At which pressure does the volume per atom of Cs3YBr6 (Fm-3m) reach 40.0 Å³, within 0.5 Å³? Calculations with r2SCAN in VASP answer this. The available settings are limited to 0, 1.5, 3 and 6 GPa.

At 1.5 GPa, the first result is 42.8 Å³. So far the value was too high. The next setting, 3 GPa, lies on the side indicated by the fact that pressure lowers the volume per atom. Its result was 40.3 Å³. The value is close enough to the target, so no further run is needed. The search took two runs.